Target shear modulus in crystals that contain cobalt

This search looks for a shear modulus of 37.4 GPa, within 2.0 GPa, among 15 crystals that contain cobalt. Each candidate is calculated in turn, using PET-OMat-S in UPET 0.3.1.

Below is the volume per atom for each candidate. These values come from earlier calculations.

| candidate | volume per atom (Å³) |
|---|---|
| Co2Cu4Ag (C2/m) | 12.5 |
| CoCuRu2 (Pmm2) | 12.7 |
| CoPdPt (Imm2) | 14.1 |
| Cd3CoAgPt3 (P4mm) | 17.1 |
| Fe5Co3Pd2 (P4/mmm) | 12.4 |
| Co4PtRuSi6 (I-42m) | 13.5 |
| Co2Pt4Ge3 (Amm2) | 14.6 |
| SrCoAgAs2 (P4/nmm) | 19.4 |
| Co2AuPdGe4 (Pm) | 15.5 |
| MnFe2CoPd2 (P2/m) | 13.5 |
| Co2PtRuSi4 (Pm) | 13.1 |
| Nb2Co3Ni (P6_3/mmc) | 12.8 |
| Co8Si7Ge (Pm) | 11.9 |
| MnFe4Co (Pm) | 11.3 |
| MnGaCo2 (Heusler) | 11.5 |

The choice follows a trend seen in earlier results for crystals that contain cobalt. When the volume per atom is larger, the shear modulus is mostly lower. We start with Co2PtRuSi4. It gives 93.3 GPa. Too high. We pick a candidate with a larger volume per atom, SrCoAgAs2 (19.4 Å³). The result is 37.6 GPa. This is the crystal the search looked for.